## Tuning the band gap of LaAlO3 (R-3c) by biaxial strain in the (11-20) plane

Using SIESTA and PBEsol, a series of runs was performed on LaAlO3 (R-3c) to locate the biaxial strain in the (11-20) plane at which its band gap equals 3.36 eV within 0.03 eV. Results can be obtained at 0, +1, +2 and +3 %, but not at intermediate or further settings.

Starting at 0 %, the calculation returns 3.94 eV. With the first run at the outermost setting and its value too high, only settings on the opposite side are left to consider. The next run, at +2 %, gives 3.37 eV. This value meets the target within the tolerance, and the search is therefore complete.